# Searching crystals of space group P1 for a crystal with a wanted mean nearest-neighbour distance

Which of 11 crystals of space group P1 has a mean nearest-neighbour distance of 1.8704 Å, within 0.0200 Å? We calculate the mean nearest-neighbour distance one candidate at a time with PET-OMAD-S+D3(BJ) in UPET. The table below gives the known mean atomic mass of every candidate.

| candidate | mean atomic mass (u) |
|---|---|
| Al5Ga3In4As6P6 | 60 |
| Al2GaInSb4 | 91 |
| NaLi3VInO6 | 25 |
| GaAg2BTe3Se | 95 |
| Mg5ZnAl4N8 | 23 |
| H2SeO3 | 21 |
| ZnCu2SnSe3S | 73 |
| Si3GeSe4S4 | 50 |
| Li4AlGa3O8 | 24 |
| Zn4SiGeSn2N8 | 44 |
| AlIn3As2P2 | 73 |

Earlier results for crystals of space group P1 show that those with a higher mean atomic mass mostly have a larger mean nearest-neighbour distance, which guides our choice among them.

AlIn3As2P2 comes first, and its mean nearest-neighbour distance is 2.4467 Å.

The result is above the target. Next is Li4AlGa3O8, with a lower mean atomic mass of 24 u, giving 1.8437 Å.

Drawing a straight line through the latest two results gives a mean atomic mass of about 26 u. We calculate NaLi3VInO6 (25 u) and obtain 1.8395 Å.

The result for NaLi3VInO6 breaks the rule of thumb, a reminder that the mean atomic mass is not the only factor. The search continues. Since the value falls short, we try Si3GeSe4S4, whose mean atomic mass is higher at 50 u. It gives 2.1907 Å.

To bring the value down, the search moves to a lower mean atomic mass and takes Zn4SiGeSn2N8 (44 u), which gives 1.8837 Å.

This crystal fits the search, and no further candidates need to be checked.